## Finding the pressure that gives Zr2TiGeO8 (Cm) a chosen lattice parameter c

Which pressure gives Zr2TiGeO8 (Cm) a lattice parameter c of 6.575 Å, within 0.010 Å? Calculations with PBEsol, carried out in SIESTA 5.4.2, settle this. No settings other than 0, 5, 10, 15 and 20 GPa can be run.

The initial run is made at 0 GPa and gives 6.806 Å. The value so far is too high. It is known that pressure usually shortens the lattice parameters. The next run therefore uses 5 GPa, which gives 6.728 Å. A straight line through the last two runs reaches the target at about 14.8 GPa. The nearest available setting is 15 GPa, which gives 6.618 Å. A linear estimate based on the two most recent runs gives about 18.9 GPa. The nearest setting available is 20 GPa, and the result there is 6.580 Å. The target of 6.575 Å is thus met within the tolerance. The search ends after four runs.